Tuning the volume per atom of NbNiSi2Ge2 (C2) by pressure

The target was a volume per atom of 13.54 Å³ for NbNiSi2Ge2 (C2), with a tolerance of 0.08 Å³, and the setting to find was the pressure. All runs used PET-OMAD-S in UPET 0.3.1. The set of settings open to calculation was 0, 5, 10 and 20 GPa, and nothing else.

The starting point was 0 GPa, and the run there gave 14.47 Å³. Since pressure lowers the volume per atom and the current value was too high, the next run went to 5 GPa. That run gave 13.98 Å³. The last two runs, joined by a straight line, pointed to about 9.5 GPa. The closest setting I could use was 10 GPa, and it gave 13.58 Å³. Since that was close enough to 13.54 Å³, no further runs were needed.

For reference, these were all the runs, in the order they were done:

```
pressure (GPa)  volume per atom (Å³)
0                              14.47
5                              13.98
10                             13.58
```